This example searches 11 crystals of space group Pmn2_1 for a minimum direct gap of 0.58 eV, within 0.05 eV. Using Quantum ESPRESSO with rev-vdW-DF2, we calculate the candidates one by one. The following table lists the candidates together with their mean atomic mass, which is already known.

```
candidate	mean atomic mass (u)
SiSnS2F2	41.49
PbSnS2	97.51
MgPbF4	51.25
SnPbTeSe	133.12
GeSnS2	63.86
Mo2Te3Se	108.95
Ge2AsF	59.79
Mo2TeS3	69.28
Ga2NCl	47.23
Tl2NCl	114.55
In2NCl	69.77
```

The choice is guided by earlier results for crystals of space group Pmn2_1. In these, a higher mean atomic mass mostly comes with a smaller minimum direct gap.

First we calculate Ga2NCl and obtain 1.67 eV. This is above the target. A higher mean atomic mass should help. In2NCl has a mean atomic mass of 69.77 u, and its result is 0.94 eV. Too high. Mo2Te3Se, with a higher mean atomic mass of 108.95 u, comes next. It yields 0.81 eV. This is too high, so a crystal with a higher mean atomic mass comes next: Tl2NCl, with 114.55 u. It gives 0.70 eV. Too high. SnPbTeSe, with a higher mean atomic mass of 133.12 u, comes next. It yields 0.59 eV. This matches the target within the tolerance, so this crystal is the one we were looking for.